Finding the thickness of a film with (010) faces that gives TaWSi4 (Cmmm) its wanted mean nearest-neighbour distance

At which thickness of a film with (010) faces does the mean nearest-neighbour distance of TaWSi4 (Cmmm) reach 2.552 Å, within 0.004 Å? Calculations with r2SCAN in the unnamed code answer this. The available runs use 4, 8, 12 and 15.9 Å, and nothing lies in between.

We start at 8 Å and obtain 2.527 Å.

The value is too low, but one run cannot tell us the direction. So we try 12 Å and obtain 2.552 Å.

The run at 12 Å gives 2.552 Å, which meets the target of 2.552 Å. The search takes two runs.